Which of 9 films that contain carbon has an ionisation energy of 5.207 eV, within 0.070 eV? To answer this, we calculated the ionisation energy of the candidates one at a time, with PBEsol in GPAW 26.7.0.

The mean nearest-neighbour distance of each candidate is known from earlier calculations and is listed in the table below.

```
candidate           crystal structure    film  mean nearest-neighbour distance (Å)
CsRb3CuIrC4(11-20)               P3m1   5.5 Å                               2.0885
KCSN(010)                        Pbcm   6.6 Å                               1.6848
Si2GeC(100)                    Pmn2_1   8.1 Å                               1.9987
Al2CS(11-20)                     P3m1   3.4 Å                               1.9585
Ge7C(11-20)                      P3m1   7.6 Å                               2.2636
AlInTeC(11-20)                    R3m   5.8 Å                               2.1589
TaSi3C4(11-20)                   P3m1   6.3 Å                               1.8471
Si3GeC2(100)                       C2  14.9 Å                               1.9656
Sc2CS(11-20)                     P3m1   5.6 Å                               2.1473
```

For films that contain carbon, previous results indicate that the ionisation energy tends to be lower where the mean nearest-neighbour distance is larger, and the choice of the next candidate followed this trend.

The first candidate was Si2GeC(100), whose ionisation energy came out as 4.874 eV.

Since the value lay below the target, the next candidate was Al2CS(11-20), which has a smaller mean nearest-neighbour distance of 1.9585 Å, and its calculation returned 5.335 eV.

The last two results, joined by a straight line, suggest a mean nearest-neighbour distance of about 1.9697 Å. The nearest remaining candidate is Si3GeC2(100) (1.9656 Å), for which we found 5.173 eV.

With this result the sought crystal had been found, and no further candidates were examined.